This memo tracks a search: for CuRh2Se4 (spinel), what pressure brings the change in volume per atom to -13.23 % within 0.40 %? Each run uses r2SCAN in GPAW 26.7.0. The settings available for runs are 5, 10, 15 and 20 GPa, and only those.

We start at 10 GPa and get -7.90 %.

That is too high, and one run does not show which way to move, so the second run goes at 20 GPa. It gives -13.21 %. That is inside the tolerance, so the search stops here after two runs.